For Sn5Te2SeS2 (I4mm), we searched for the pressure at which the lattice parameter c equals 30.4575 Å to within 0.1000 Å, using PBE as implemented in VASP. Only the settings 0, 1.5, 3, 4.5 and 6 GPa are accessible in these calculations.

The search begins at 0 GPa, with a result of 31.6530 Å.

At this point the value is too high. It is known that pressure usually shortens the lattice parameters. Following this, we chose 3 GPa, which gives 30.5144 Å.

With this, the target of 30.4575 Å is met within the tolerance, and the search is finished after two runs.